## Tuning the mean nearest-neighbour distance of LiMn2S4 (spinel) by strain along [110] under uniaxial stress

The question addressed here is what strain along [110] under uniaxial stress gives LiMn2S4 (spinel) a mean nearest-neighbour distance of 2.335 Å, allowing a deviation of 0.001 Å. It is answered by calculations with PBE in Quantum ESPRESSO. Only the following settings can be computed: -2.25, -1.5, -0.75 and 0 %.

At 0 %, the initial calculation yields 2.345 Å.

So far the value is too high. It is known that stretching a crystal usually moves its atoms apart. The search therefore continues with −0.75 %, and the result is 2.341 Å.

Since the last change was in the correct direction but insufficient, −2.25 % is tried next and yields 2.335 Å.

As this lies within the tolerance around the target value, 2.335 Å, the search stops here after three runs.